**LaDyZnCd (F-43m): finding the biaxial strain in the (001) plane that gives the wanted density**

The question here is which biaxial strain in the (001) plane gives LaDyZnCd (F-43m) a density of 8.008 g/cm³, within 0.006 g/cm³. I calculated it with LDA in VASP 6.6.1. The only settings available for runs are -0.75, 0, +0.75 and +1.5 %.

The first run, at +1.5 %, gives 7.968 g/cm³. The result so far is too low. Since stretching a crystal usually lowers its density, I moved to +0.75 %, which gives 8.009 g/cm³. This lies within the tolerance, which ends the search after two runs. For exactly 8.008 g/cm³, interpolation between the runs gives about +0.768 %.